### Searching films with (100) faces that contain palladium for a given maximum atomic spin moment

Search among 10 films with (100) faces that contain palladium for a maximum atomic spin moment of 0.840 μB, within 0.050 μB. Each maximum atomic spin moment is calculated separately, with LDA in SIESTA. A relaxation with PBEsol preceded these calculations. Each candidate has a known density of states near the Fermi level from earlier work. The values are these:

| candidate | crystal structure | film | DOS within 0.2 eV of the Fermi level (states/eV per atom) |
|---|---|---|---|
| CoPd(100) | Pmmn | 6.6 Å | 1.2 |
| NiPd(100) | C2/m | 12.8 Å | 1.7 |
| FeCo2Pd2(100) | C2/m | 10.9 Å | 1.1 |
| Co3Pd(100) | Imm2 | 3.9 Å | 1.3 |
| Co4Pd2Pt(100) | – | 10 Å, Pt at the surface | 1.1 |
| Co4Pd3(100) | – | 10 Å, Pd at the surface | 1.1 |
| Co4Pd2Ir(100) | – | 10 Å, Ir at the surface | 1.2 |
| Ni3Pd(100) | Pmmn | 4.1 Å | 1.9 |
| Ni5Pd2(100) | C2/m | 12.0 Å | 1.7 |
| Co4NiPd2(100) | – | 10 Å, Ni at the surface | 1.2 |

For films with (100) faces that contain palladium, a higher density of states near the Fermi level mostly goes with a smaller maximum atomic spin moment. We use this to pick the next candidate.

The first candidate is Co3Pd(100). Its maximum atomic spin moment comes out at 1.934 μB.

The last result is too high. So a crystal with a higher density of states near the Fermi level is next: NiPd(100), with 1.7 states/eV per atom. It gives 0.847 μB.

The tolerance is met, so this is the crystal we wanted.